The goal here is to find the pressure at which Si3Ge (P2_1/m) has a lattice parameter a of 6.24 Å, within 0.01 Å. We answer this with Tersoff, using LAMMPS. Keep in mind that the settings are fixed in advance. Only 0, 1.5, 3 and 4.5 GPa can be used.

We start at 0 GPa. This gives 6.33 Å.

We know that pressure usually shortens the lattice parameters. With the current value too high, this points to 1.5 GPa as the next setting, which gives 6.30 Å.

Following a straight line through the last two points, the target should lie near 4.5 GPa. So the next run is at 4.5 GPa, the closest setting, and gives 6.24 Å.

This meets the tolerance, and the search finishes.